Biaxial strain in the (110) plane as a means of setting the minimum direct gap of CaO (rock salt)

This section determines the biaxial strain in the (110) plane at which CaO (rock salt) attains a minimum direct gap of 3.745 eV, within 0.020 eV, using PBEsol calculations carried out in FLEUR. The crystal structures had been relaxed beforehand with HSE06. Calculations are available at -3.6, -2.4, -1.2 and 0 % and at no other settings.

The search opens with a run at -3.6 %, which gives 3.717 eV. The first run was placed at one end of the range of settings, and its result came out too low. Only settings on one side are left to try, so the search moves to -1.2 %, which gives 3.862 eV.

The target lies between the results at -3.6 % and -1.2 %, so the next run is at -2.4 %, between the two. It gives 3.793 eV. Between -3.6 % and -2.4 %, two adjacent settings, the target of 3.745 eV is passed, but both results miss it by more than the tolerance. Of these, -3.6 % comes nearest, at 3.717 eV. Linear interpolation places the target at about -3.2 %.

For reference, the table below lists every run in the sequence in which it was made.

| strain (%) | minimum direct gap (eV) |
|---|---|
| -3.6 | 3.717 |
| -1.2 | 3.862 |
| -2.4 | 3.793 |